# A target minimum direct gap among crystals of space group Imm2

Using PBEsol in SIESTA 5.4.2, we calculate the minimum direct gap of 13 crystals of space group Imm2 one at a time until one comes to 4.11 eV, within 0.10 eV. The formation energy of each candidate is known from earlier calculations and is listed below.

| candidate | formation energy (eV/atom) |
|---|---|
| YScInN3 | −1.44 |
| NbAlO4 | −2.80 |
| Al2InSbAs2 | −0.25 |
| SiGe | 0.01 |
| Mg2Cd3O5 | −1.72 |
| BaSrTi2O6 | −3.40 |
| AlGa4As5 | −0.36 |
| ScAl2InO6 | −2.86 |
| LaLuAl2O6 | −3.41 |
| Zn4CdSe4S | −0.62 |
| Hf2SiSnO8 | −2.82 |
| Ga2BAs2P | −0.16 |
| AlGaTlP3 | −0.21 |

Among crystals of space group Imm2, a higher formation energy has mostly gone together with a smaller minimum direct gap in earlier results, and we use this to choose.

For the first candidate, Al2InSbAs2, the calculation gives 0.49 eV.

Too low. The next candidate, LaLuAl2O6, has a lower formation energy (−3.41 eV/atom) and gives 4.33 eV.

From a straight line through the last two results, the target should lie at a formation energy of about −3.23 eV/atom. Among the remaining crystals, BaSrTi2O6 is closest with −3.40 eV/atom. Its result is 1.90 eV.

It is worth recording where this search finishes. The bounds on the formation energy are −3.41 eV/atom and −3.40 eV/atom, fixed by the results so far and by the guiding rule, and no untried crystal falls between them. The best we managed was 4.33 eV, for LaLuAl2O6, after three runs in total.